The formation energy of crystals that contain hafnium and a search for a target value

Among 10 crystals that contain hafnium, I look for one with a formation energy of -2.5804 eV/atom, allowing 0.1000 eV/atom either way. Each candidate is calculated separately with SevenNet-0 in SevenNet. For every candidate I already know the mean atomic mass, as the following table shows.

```
candidate,mean atomic mass (u)
Hf2Ru3N5 (I4/mmm),73.0
HfSi2GeO8 (P-1),36.3
HfTaNbN3 (Imm2),82.4
HfWN2 (P-6),97.6
Zr2Hf2TiWN6 (C2),71.3
HfVMoC2 (R3m),69.9
HfTi3NbN5 (R3m),48.5
Ba4Hf2TiNbO12 (I4/mmm),62.0
ZrHf2SiO8 (Pmmm),50.4
ZrHfTi2O8 (P-4m2),41.1
```

Within crystals that contain hafnium, the earlier data show that a higher mean atomic mass usually means a higher formation energy. This guides which crystal I look at next.

For Hf2Ru3N5, the first crystal I calculate, the result is -0.3664 eV/atom.

Too high, so the next candidate should have a lower mean atomic mass. I pick HfSi2GeO8, with 36.3 u, which gives -2.5226 eV/atom.

This candidate is the one I wanted, found after two runs.